The task is to identify, among 12 crystals that contain sulfur, a crystal whose entropy at 298 K equals 37 J/(K·mol of atoms) within 1 J/(K·mol of atoms). Calculations are performed with PBEsol in VASP for one candidate at a time. The table below gives, for each candidate, the mean nearest-neighbour distance obtained in earlier calculations.

| candidate | mean nearest-neighbour distance (Å) |
|---|---|
| Na2In2SeS3 (Cm) | 2.7034 |
| Zn3CdS4 (Cm) | 2.3458 |
| Pb3Te2S (P-3m1) | 3.0953 |
| InPS4 (I-4) | 2.1239 |
| CdHg3S4 (Cm) | 2.5388 |
| ZnCdSeS (R3m) | 2.4409 |
| Be4Se3S (P-43m) | 2.1605 |
| Sn3Te2S (P-3m1) | 3.0176 |
| Zn3Te2S (I-4m2) | 2.4962 |
| Mg3ZnS4 (P-43m) | 2.3805 |
| Y2SeS (P4/mmm) | 2.7894 |
| CdPb2S3 (P-3m1) | 2.8350 |

For crystals that contain sulfur, earlier results indicate that a larger mean nearest-neighbour distance mostly comes with a higher entropy at 298 K, so the next candidate is picked accordingly. We begin with CdHg3S4, and the calculation gives 42 J/(K·mol of atoms). Since the result lies above the target, we turn to a crystal with a smaller mean nearest-neighbour distance, namely Zn3CdS4 at 2.3458 Å. It gives 32 J/(K·mol of atoms). The straight line through the last two results hits the target near 2.4423 Å in mean nearest-neighbour distance. Of the crystals left, ZnCdSeS is nearest, with 2.4409 Å. It comes out at 37 J/(K·mol of atoms). The crystal therefore matches the target within the tolerance and is the one the search was looking for.